This experiment determines, with r2SCAN in VASP, the biaxial strain in the (111) plane at which Nb3Pt (Pm-3n) has an in-plane stress within 0.90 GPa of −7.33 GPa. The protocol allows calculations at -3, -1.5, +1.5 and +3 % and at no intermediate or further settings.

Starting at +3 %, the calculation yields 8.10 GPa. At this stage the result is too high, and more stretching needs more tensile stress. Setting −1.5 % is therefore run next. It gives −4.40 GPa. Drawing a straight line through the two latest results puts the target near −2.6 %, so the next run is at −3 %. It gives −9.06 GPa. Settings −3 % and −1.5 % are neighbours, and the target of −7.33 GPa lies between their results. Neither result is acceptable. The closest is that for −3 %, namely −9.06 GPa, and linear interpolation between the two suggests the target would be met at about −2.4 %.